# Selecting from crystals of two elements by band gap

Which of 8 crystals of two elements has a band gap of 2.8 eV, within 0.2 eV? We calculate the band gap candidate by candidate with HSE03 in the unnamed code. Before these calculations, we relax the crystal structures with LDA.

Each candidate comes with a known mean atomic mass, as listed here:

| candidate | mean atomic mass (u) |
|---|---|
| Ga2O3 (R-3c) | 37.5 |
| SiGe (wurtzite) | 50.4 |
| PtTe2 (Fd-3m) | 150.1 |
| In2O3 (R-3c) | 55.5 |
| Si3Sn (P-4m2) | 50.7 |
| Ti2O3 (R-3c) | 28.7 |
| SnTe2 (Fd-3m) | 124.6 |
| Sc2O3 (R-3c) | 27.6 |

Among crystals of two elements, a higher mean atomic mass has mostly gone together with a smaller band gap in earlier results, and the search makes use of this. The first candidate is SnTe2, and its band gap comes out as 0.0 eV. Since the result is too low, we go to a lower mean atomic mass: In2O3, at 55.5 u, gives 2.7 eV. The value meets the target of 2.8 eV within the tolerance, so this crystal is the one we want.